Among 11 crystals that contain aluminium, one was sought whose formation energy came to -0.1670 eV/atom, to within 0.0300 eV/atom. The candidates were calculated one by one with PBE, using Quantum ESPRESSO.

Values of the mean nearest-neighbour distance, known for each candidate from earlier work, are given in the table below.

```
candidate,structure,mean nearest-neighbour distance (Å)
TaAl7Rh3W,P312,2.6689
YAl3O6,C2/m,1.8471
Al2NiAg,R3m,2.5998
V2AlCu,P3m1,2.6382
AlGa2AsP2,P3m1,2.4021
GaAlP2,P3m1,2.3800
Al3Co,R-3m,2.5442
Al2CdSe4,spinel,2.6036
Al3Co,P-3m1,2.5410
GaAlSb2,P-4m2,2.6905
AlGa5N6,P31m,1.9399
```

Previous results had indicated that, among crystals that contain aluminium, a larger mean nearest-neighbour distance usually meant a higher formation energy, and candidates were chosen with this in view.

1. The search began with Al2CdSe4, which gave -0.7653 eV/atom.
2. The result fell short of the target, and a candidate with a larger mean nearest-neighbour distance was chosen, GaAlSb2 at 2.6905 Å. This gave -0.1664 eV/atom.

This result met the target of -0.1670 eV/atom within the tolerance, so the crystal sought had been identified after two runs.